I search 12 crystals that contain tantalum for a formation energy of -0.916 eV/atom, within 0.100 eV/atom, calculating each candidate in turn with PBEsol in VASP 6.6.1. From earlier calculations I already have the mean nearest-neighbour distance for every candidate:

| candidate | mean nearest-neighbour distance (Å) |
|---|---|
| KLiTa2O6 (Cmmm) | 2.12 |
| TaNb2P3 (Cmmm) | 2.44 |
| LuTaO4 (Imm2) | 1.99 |
| Lu2TaAsO8 (Cm) | 1.93 |
| TaW2Mo (P4/mmm) | 2.75 |
| Ta2WMoN4 (P3m1) | 2.17 |
| Ta3Ru (Cmcm) | 2.76 |
| TaVN2 (P-3m1) | 2.13 |
| HfTaNbN3 (I4mm) | 2.17 |
| TaNbSe3 (Pm) | 2.56 |
| TaCuS3 (Pnma) | 2.27 |
| TaNb3O8 (Cmmm) | 2.01 |

I choose the next candidate using a trend seen earlier for crystals that contain tantalum: where the mean nearest-neighbour distance is larger, the formation energy is mostly higher as well. For Ta3Ru, the first candidate, the formation energy comes out as -0.232 eV/atom. That is too high, so I take a crystal with a smaller mean nearest-neighbour distance next: TaNbSe3, whose mean nearest-neighbour distance is 2.56 Å. It gives -0.856 eV/atom. That matches the target of -0.916 eV/atom within the tolerance, and I stop after two runs.